Searching crystals of three elements for a target volume per atom

This record asks which of 12 crystals of three elements has a volume per atom of 23.5 Å³, to within 0.9 Å³. The volume per atom is calculated for one candidate at a time with LAK in VASP 6.6.1. The candidates and their previously known mean atomic mass are listed here.

| candidate | structure | mean atomic mass (u) |
|---|---|---|
| Al5BP6 | P3m1 | 28 |
| TiVN2 | R-3m | 32 |
| AlBiO3 | R3c | 57 |
| ScGaN2 | P3m1 | 36 |
| Al6AsN5 | P31m | 26 |
| HfTi6C7 | R-3m | 39 |
| MnAuSb | I-4m2 | 125 |
| MgZnTe2 | P3m1 | 86 |
| InNi2Au | P4/mmm | 107 |
| Mg4SeO3 | Pm-3m | 28 |
| TiPtGe2 | Pmn2_1 | 97 |
| Si3Sn2Pb3 | P3m1 | 118 |

Earlier results for crystals of three elements show that those with a higher mean atomic mass mostly have a larger volume per atom, and this guided the choice of candidates.

The search begins with TiPtGe2, whose volume per atom comes out at 17.2 Å³. To bring the value up, a candidate with a higher mean atomic mass is needed. MnAuSb, whose mean atomic mass is 125 u, gives 23.2 Å³. The search ends with this crystal, whose result is within the tolerance.